## Matching a given lattice thermal conductivity at 300 K among crystals of space group I-42m

The aim is to find which of 10 crystals of space group I-42m has a lattice thermal conductivity at 300 K of 25.20 W/(m K), within 1.00 W/(m K). The lattice thermal conductivity at 300 K is calculated for one candidate at a time with PET-OMAD-S in UPET 0.3.1. The following table gives the known mean atomic mass of every candidate.

| candidate | mean atomic mass (u) |
|---|---|
| Zn2InCuS4 | 54.67 |
| AlGa3P4 | 45.01 |
| CdAg2SnSe4 | 95.34 |
| AlAgHg2Se4 | 106.49 |
| Cu3SbSe4 | 78.54 |
| CdAg2GeSe4 | 89.58 |
| MgAg2SnTe4 | 108.64 |
| MgAg2SnSe4 | 84.33 |
| Cu3SbS4 | 55.08 |
| CdAg2SiSe4 | 84.01 |

Previous results for crystals of space group I-42m show mean atomic mass and lattice thermal conductivity at 300 K varying in opposite directions in most cases, those with a higher mean atomic mass having a lower lattice thermal conductivity at 300 K. This was used to direct the search.

The first candidate is CdAg2SnSe4, with a calculated lattice thermal conductivity at 300 K of 0.86 W/(m K). Since the result is too low, Cu3SbS4 is chosen next for its lower mean atomic mass of 55.08 u. Its calculated value is 6.07 W/(m K). The value falls short of the target. The next candidate therefore has a lower mean atomic mass: AlGa3P4, at 45.01 u, which gives 49.59 W/(m K). By a straight line through the last two points, the target corresponds to a mean atomic mass of about 50.65 u. Zn2InCuS4, with 54.67 u, is the closest of the remaining crystals and gives 14.16 W/(m K). Within the set of candidates, the search produced no match. According to the results and the rule governing the search, a mean atomic mass between 45.01 u and 54.67 u would be required. No untried candidate has a value in this interval. The result closest to it was 14.16 W/(m K), for Zn2InCuS4.